We look for the crystal among 11 crystals of four elements whose transverse speed of sound is 3.41 km/s, within 0.08 km/s, and calculate the transverse speed of sound of one candidate at a time with MACE-MPA-0 in MACE 0.3.16.

For each candidate, earlier calculations already provide the mean nearest-neighbour distance. The following table summarises these values.

| candidate | mean nearest-neighbour distance (Å) |
|---|---|
| Mg2AgBiO4 (Pmc2_1) | 2.083 |
| Ca2ZrHfO6 (P4/mmm) | 2.228 |
| NiAg2PtSi4 (Pm) | 2.390 |
| Mg3ZnSi2O8 (R-3m) | 1.800 |
| LiLaSn2O6 (P4/mmm) | 2.190 |
| Ca8MgCdSe10 (P3m1) | 2.852 |
| CoPtSiGe (Pmn2_1) | 2.374 |
| BaHf2PbO6 (P4/mmm) | 2.260 |
| TiCo2SnO6 (R3) | 1.992 |
| RbKSnI6 (Pc) | 3.092 |
| KLaHf2O6 (P4/mmm) | 2.220 |

Among crystals of four elements, a larger mean nearest-neighbour distance mostly goes with a lower transverse speed of sound, as earlier results show. The search uses this to pick candidates.

1. The first candidate is Mg3ZnSi2O8, and its transverse speed of sound is 5.05 km/s.
2. Since the value is too high, the search moves to BaHf2PbO6, whose mean nearest-neighbour distance is larger at 2.260 Å. Its result is 3.15 km/s.
3. The last two results, joined by a straight line, reach the target at a mean nearest-neighbour distance of about 2.197 Å. Next comes LiLaSn2O6, the closest left at 2.190 Å, which gives 3.50 km/s.
4. Too high, so we pick a crystal with a larger mean nearest-neighbour distance. The choice is KLaHf2O6, at 2.220 Å, which gives 3.46 km/s.

This crystal is the one the search looks for, so the search ends.